Here the question is which of 13 crystals that contain scandium has an elastic constant C33 of 129 GPa, within 10 GPa. To answer it, I calculate the elastic constant C33 with PET-OMat-S in UPET, one crystal at a time.

For each candidate, the formation energy is known from earlier calculations and is given here.

```
candidate	formation energy (eV/atom)
Y3Sc3GaN7 (R3m)	-1.555
Sc2HfN3 (P-3m1)	-1.985
LiScS2 (R-3m)	-1.783
ScIn3B3 (R3m)	0.452
ScAlSb2 (P3m1)	-0.248
YSc2N3 (P-3m1)	-1.863
Sc5TiN6 (P-3m1)	-1.939
ScAlAu (P6_3mc)	-0.749
ScCo3P2 (P6/mmm)	-0.748
Sc2MnSiN4 (P-6m2)	-0.841
ScAl5N6 (P-4m2)	-1.437
Y3Sc2InN6 (P3m1)	-1.472
ScAl2GaN4 (P4mm)	-1.058
```

Earlier results on crystals that contain scandium link a higher formation energy to a lower elastic constant C33 in most cases, and I rely on that when picking candidates. My first calculation is for ScAl5N6, and it gives 271 GPa. The result lies above the target. Next I take ScCo3P2, with a higher formation energy of -0.748 eV/atom, and obtain 380 GPa. The result for ScCo3P2 moved away from the target, against the rule of thumb, so the formation energy is not all that counts. I carry on with the search. Since the value is too high, I choose a crystal with a higher formation energy, namely ScIn3B3 at 0.452 eV/atom. Its result is 135 GPa. This is the crystal I was looking for, so the search ends here.